Setting the ionisation energy of Bi2Te2Se (single layer) by biaxial strain in its plane

We want the biaxial strain in its plane at which Bi2Te2Se (single layer) has an ionisation energy of 5.70 eV, give or take 0.01 eV. I used r2SCAN in VASP 6.6.1 to find it. The settings available to me are -0.75, 0, +0.75 and +1.5 %, and nothing in between.

I started at +1.5 %. That gives 5.78 eV. Since the first run already used a setting at the end of the range, there was nowhere to go but back. Its value had been too high. I moved to +0.75 %. That run gives 5.74 eV. A linear estimate through the last two runs points to about 0.00 %. 0 % is the nearest setting available, and it gives 5.70 eV. That result meets the target within the tolerance. No further runs are needed.